# Screening germanium-doped crystals by their substitution energy

Here we search 9 germanium-doped crystals for one with a substitution energy of 8.41 eV, accepting a deviation of 0.10 eV. The calculations, made one candidate at a time, use MACE-MPA-0 in MACE. Before we begin, it is helpful to see the change in volume per atom of each candidate. The values in the table come from earlier calculations.

| candidate | crystal structure | defect | change in volume (%) |
|---|---|---|---|
| MoN | P6_3/mmc | Ge-doped, cell of 32 atoms | 1.3 |
| GaInAsP | P3m1 | Ge-doped, cell of 36 atoms | 0.2 |
| Ga3As2P | P3m1 | Ge-doped, +0.5% biaxial strain in the (0001) plane, cell of 24 atoms | 0.6 |
| BaTiO3 | R3m | Ge-doped, cell of 35 atoms | 7.3 |
| Fe4AsP | P4mm | Ge-doped, cell of 24 atoms | −0.3 |
| CaSiSnO5 | C2/c | Ge-doped, cell of 32 atoms | 1.2 |
| Ca3PCl3 | Pm-3m | Ge-doped, cell of 28 atoms | 1.6 |
| ZnSnAs2 | I-42d | Ge-doped, cell of 32 atoms | 0.0 |
| GaIn2SbAs2 | P3m1 | Ge-doped, cell of 36 atoms | 0.7 |

To choose among the candidates, we can draw on earlier results for germanium-doped crystals. In these, crystals with a larger change in volume per atom mostly have a higher substitution energy.

1. We begin with Ge-doped GaInAsP. Its substitution energy comes out as 0.98 eV.
2. Because this is too low, the next run is for Ge-doped BaTiO3, a crystal with a larger change in volume per atom (7.3 %). It yields 8.45 eV.

This is the crystal we were looking for, and the search ends here after two runs.